Locating a crystal with a set electron affinity among sheets that contain selenium

Among 11 sheets that contain selenium, an electron affinity of 5.473 eV, within 0.060 eV, is sought. Each candidate is calculated in turn with LDA in SIESTA. The table gives the band gap of every candidate from earlier calculations.

```
candidate              form  band gap (eV)
Ti2Tl2AsPSe10  single layer          0.816
Zr2HfSe6           2 layers          0.295
PbSe               3 layers          0.888
GaIn2Se3           2 layers          1.153
BiSbTe2Se          2 layers          0.433
In4Te2SeS      single layer          1.504
ZrSe2              2 layers          0.277
HfSe2              2 layers          0.313
WTeSe              2 layers          1.104
Sc2TeSe2       single layer          0.916
Al4Te2SeS      single layer          1.623
```

Within sheets that contain selenium, earlier results show band gap and electron affinity mostly moving in opposite directions, a larger band gap with a smaller electron affinity. This guides the search.

The first candidate is Ti2Tl2AsPSe10, with an electron affinity of 5.051 eV. The value falls short of the target, so the next candidate has a smaller band gap. BiSbTe2Se, at 0.433 eV, gives 4.767 eV. Contrary to the rule of thumb, the result for BiSbTe2Se moved away from the target, which shows that band gap is not all that counts. Since the value is below the target, ZrSe2 is chosen for its smaller band gap (0.277 eV). Result: 5.508 eV. That is close enough to the target, and this crystal is the one looked for.